The aim here is to find at which biaxial strain in the (001) plane the volume per atom of Fe2BSb (P2_1) comes to 13.99 Å³, within 0.01 Å³. I answer this with MACE-MPA-0 calculations in MACE. Calculations can be carried out only at the following settings: 0, +0.75, +1.5 and +2.25 %.

The first run, at 0 %, gave 13.90 Å³. The value obtained so far was too low. Since stretching a crystal usually gives it more volume, I chose +0.75 % as the next setting, which gave 13.99 Å³. With 13.99 Å³ at +0.75 %, the target of 13.99 Å³ is met after two runs in total.